The target was a mean nearest-neighbour distance of 2.72 Å, within 0.02 Å, among 11 crystals of space group Fm-3m. Each candidate was calculated separately with LAK in VASP. The mean atomic mass was already known for every candidate, as listed below.

```
candidate	mean atomic mass (u)
Cs2SnCl6	66.36
Ba2TaAlO6	57.86
Cs2NaAlCl6	52.85
Ba2NbInO6	57.84
Cs3Sb	130.12
Cs2PtCl6	74.84
Ca2ZrHfO6	44.59
Ti6AlTlN2	54.66
Sr2TaGaO6	52.19
Li2TaNbO6	38.37
MgGe2TeO6	39.32
```

Earlier results for crystals of space group Fm-3m had shown that those with a higher mean atomic mass mostly had a larger mean nearest-neighbour distance. This guided the choice of candidates.

1. Calculation began with Ti6AlTlN2, whose mean nearest-neighbour distance came out at 2.27 Å.
2. This was too low, so a crystal with a higher mean atomic mass came next: Cs2SnCl6, with 66.36 u. It gave 2.73 Å.

This was the crystal that had been looked for, and the search ended.